## Adjusting the biaxial strain in the (001) plane to reach a set volume per atom in Hf2Ti3N5 (Immm)

Using CHGNet 0.3.0 in the chgnet package, we determined the biaxial strain in the (001) plane required for the volume per atom of Hf2Ti3N5 (Immm) to equal 10.387 Å³ within 0.010 Å³. Runs are available at -1.6, -0.8, 0, +0.8 and +1.6 % and at no other settings.

At 0 %, the initial run gave a value of 10.503 Å³.
The current result was too high, and given that stretching a crystal usually gives it more volume, the appropriate next setting was -0.8 %. This run returned 10.444 Å³.
The last two results, joined by a straight line, point to about -1.57 %. A calculation at the nearest available setting, -1.6 %, gave 10.383 Å³.
This meets the target: at -1.6 %, the value is 10.383 Å³, reached after three runs.